We have 9 crystals of space group I4/mmm. We want one with a density of 18.7 g/cm³, give or take 0.5 g/cm³. Each candidate is calculated in turn, using r2SCAN+rVV10 in VASP 6.6.1. Each candidate's mean atomic mass is known in advance. The table gives it:

```json
[
  {"candidate": "ZnSn4S5", "mean atomic mass (u)": 70.05},
  {"candidate": "AgPt2", "mean atomic mass (u)": 166.01},
  {"candidate": "ZrAl3", "mean atomic mass (u)": 43.04},
  {"candidate": "TiMo2", "mean atomic mass (u)": 79.92},
  {"candidate": "Fe", "mean atomic mass (u)": 55.84},
  {"candidate": "TaW2", "mean atomic mass (u)": 182.88},
  {"candidate": "MoAs2", "mean atomic mass (u)": 81.93},
  {"candidate": "Hf2Au", "mean atomic mass (u)": 184.65},
  {"candidate": "Au", "mean atomic mass (u)": 196.97}
]
```

Among crystals of space group I4/mmm, a higher mean atomic mass mostly goes with a higher density. This guides our choice. First up: ZrAl3. We get a density of 4.2 g/cm³. To bring the value up, the next candidate has a higher mean atomic mass: Au (196.97 u). The result is 18.7 g/cm³. That is our crystal. In total we made two runs.